## Density of CoNiPd2 (P4/mmm) and the biaxial strain in the (110) plane required for a given value

This entry determines, by calculations with PBE in VASP, the biaxial strain in the (110) plane that brings the density of CoNiPd2 (P4/mmm) to 10.47 g/cm³ within 0.03 g/cm³. The available runs are limited to the settings -1.5, 0, +1.5 and +3 %.

The initial run is made at +1.5 % and gives 10.15 g/cm³. It is known that stretching a crystal usually lowers its density. With the current value too low, the appropriate next setting is therefore -1.5 %, giving 10.49 g/cm³. This falls within the tolerance of the target, so the search ends.